Finding the shear strain between [1-100] and [0001] that gives GeBi4Te7 (P-3m1) a chosen minimum direct gap

For GeBi4Te7 (P-3m1), the minimum direct gap should reach 0.385 eV, within 0.004 eV. The shear strain between [1-100] and [0001] needed is found with rev-vdW-DF2 in VASP. Calculations are available only at 0, +2.25, +4.5 and +6.75 %.

The first result, at 0 %, is 0.395 eV.

At the first setting, which lies at one end of those available, the value is too high. It follows that the next candidate is +2.25 %. This run gives 0.386 eV. That is close enough to 0.385 eV. The search needed two runs in all.